Question: which of the 12 crystals that contain germanium has a volume per atom of 16.473 Å³, within 0.600 Å³? I calculate the volume per atom with PET-OMAD-S in UPET, one candidate at a time.

The mean atomic mass is already known for every candidate:

```
candidate,mean atomic mass (u)
Si2GeSn (R3m),61.9
Ge3TeSe2 (P2/m),83.9
HfSiGeN4 (Cm),47.9
Hf3GeO8 (P-4m2),61.3
Ge2C (Fd-3m),52.4
Sc2GeTe2Se2 (P1),82.2
CaNi2Ge2 (I4/mmm),60.5
Si3Ge2SnN8 (C2),32.9
ZrSiGe4Sn2 (Cm),80.9
RuWGe2 (Heusler),107.5
TaGe2Sn (P3m1),111.2
HfGeN2 (P-6m2),69.8
```

I go by a trend from earlier results for crystals that contain germanium: the ones with a higher mean atomic mass mostly also have a larger volume per atom. First candidate: Si3Ge2SnN8. Its volume per atom comes out as 11.029 Å³. That is below the target. I move to a higher mean atomic mass and take Ge2C (52.4 u), which gives 14.338 Å³. Linear estimate: a mean atomic mass of about 65.0 u. Among the remaining crystals Si2GeSn comes closest at 61.9 u. It gives 23.901 Å³. The linear estimate from the last two results is a mean atomic mass of roughly 54.5 u. The closest remaining candidate is CaNi2Ge2, at 60.5 u. Result: 16.063 Å³. This is the crystal I was looking for, and the search ends after four runs.